## Biaxial strain in the (001) plane that gives Mg4CdO5 (I-4m2) the wanted mean nearest-neighbour distance

The goal is a mean nearest-neighbour distance of 2.025 Å for Mg4CdO5 (I-4m2), within 0.001 Å. The setting varied is the biaxial strain in the (001) plane. Calculations use PET-OMat-S in UPET. Only the settings -0.8, 0, +0.8 and +1.6 % are available for runs.

Run one uses 0 %. It yields 2.021 Å.

The current value is too low. It is known that stretching a crystal usually moves its atoms apart. The search therefore moves to +0.8 %, which gives 2.025 Å.

The result is close enough to the target. The search finishes after two runs.